Screening crystals of space group P4mm for a target volume per atom

Aim: a crystal among 11 crystals of space group P4mm with a volume per atom of 13.20 Å³, within 0.70 Å³. Method: PBEsol in VASP 6.6.1, one candidate at a time. I use the known mean atomic mass of each candidate, given in this table:

| candidate | mean atomic mass (u) |
|---|---|
| Ti5Al11 | 33.5 |
| RbBr | 82.7 |
| NaScTe2 | 80.8 |
| Ba2IBrF2 | 86.6 |
| PbS | 119.6 |
| LiHfH5 | 27.2 |
| Zr2P3S | 51.2 |
| Ni3Si | 51.0 |
| SrMg3O4 | 28.1 |
| HgTe | 164.1 |
| AlCu | 45.3 |

I guide the choice by a trend seen in earlier results for crystals of space group P4mm: those with a higher mean atomic mass mostly have a larger volume per atom. Run 1: PbS, with a volume per atom of 22.92 Å³. The last value is too high. I continue with NaScTe2, whose mean atomic mass of 80.8 u is lower, and get 26.42 Å³. With NaScTe2, the value moved away from the target. This shows that the mean atomic mass is not the only thing that counts. I continue. With the result above the target, I go to a lower mean atomic mass and calculate LiHfH5 (27.2 u). It gives 7.31 Å³. Linear estimate from the last two results: the target at a mean atomic mass near 43.7 u. The closest remaining candidate is AlCu, with 45.3 u, and it yields 12.91 Å³. With this crystal the target is met, and I end the search after four runs.